The task is to find, among 12 crystals that contain germanium, a crystal with a band gap of 2.50 eV, within 0.20 eV. Each candidate is calculated in turn with HSE06 in VASP. The geometries used here come from an earlier relaxation with r2SCAN. The candidates and their mean atomic mass, which is known in advance, are as follows.

```
candidate     structure  mean atomic mass (u)
Si5GeN8              Pm                    23
Cu2HgGeTe4         Aem2                   114
Ge2SiN4          P2_1/m                    33
HfGeO4           I4_1/a                    53
CuAgHgGeTe4        Ama2                   119
GeSn6C5            P31m                    70
Si3Ge4Sn             Cc                    62
Si2GePbO8          P3m1                    39
Si2Ge4SnPb          I-4                    84
ZrGe5Pb4            I-4                   128
ZrHf2GeO8            Cm                    54
Zn4SiGeSn2N8         P1                    44
```

In earlier results for crystals that contain germanium, mean atomic mass and band gap mostly move in opposite directions: a higher mean atomic mass tends to mean a smaller band gap.

1. Our first calculation is for Ge2SiN4, and it gives a band gap of 4.52 eV.
2. Too high. We move to Si3Ge4Sn, whose mean atomic mass is higher at 62 u, and get 0.65 eV.
3. A straight line through the last two results puts the target at a mean atomic mass of about 48 u. Of the crystals left, Zn4SiGeSn2N8 comes nearest, at 44 u, and gives 2.56 eV.

That matches the target of 2.50 eV, so this is the crystal we were looking for, found after three runs.